The aim is a crystal among 13 crystals of space group R-3c whose density is 6.61 g/cm³, within 0.20 g/cm³. The density is obtained with SevenNet-l3i5+D3(BJ) in SevenNet for one candidate after another.

The candidates and their known mean atomic masses are:

| candidate | mean atomic mass (u) |
|---|---|
| In2S3 | 65.16 |
| LiBiO3 | 52.78 |
| In2O3 | 55.53 |
| Ca4PdS6 | 41.74 |
| LiNbO3 | 29.57 |
| TaAgO3 | 67.36 |
| Ga2O3 | 37.49 |
| CdCO3 | 34.48 |
| ZnCO3 | 25.08 |
| NaNO3 | 17.00 |
| LaAlO3 | 42.78 |
| LiPO3 | 17.18 |
| TaCuO3 | 58.50 |

Among crystals of space group R-3c, a higher mean atomic mass has mostly gone with a higher density in earlier results. The search uses this to pick the next candidate.

1. TaAgO3 comes first and gives a density of 9.12 g/cm³.
2. With the value too high, the next candidate is LaAlO3, with a lower mean atomic mass (42.78 u). It yields 6.51 g/cm³.

This is the crystal sought. The search took two runs.